Calculations with AM05 in VASP 6.6.1 were used to find the strain along [001] under uniaxial stress that brings the uniaxial stress of CoNiSi4 (P4/mmm) to -2.43 GPa within 0.20 GPa. The computed settings are restricted to -1.5, -0.75, +0.75 and +1.5 %.

Starting at +0.75 %, the calculation gives 1.11 GPa. It is known that more stretching needs more tensile stress. As the value so far is too high, the next run used -0.75 % and yielded -1.23 GPa.

The last two results, connected by a straight line, meet the target at about -1.52 %. At -1.5 %, the closest available setting, the result is -2.47 GPa. The deviation from the target of -2.43 GPa is within the tolerance, and the search ends after three runs.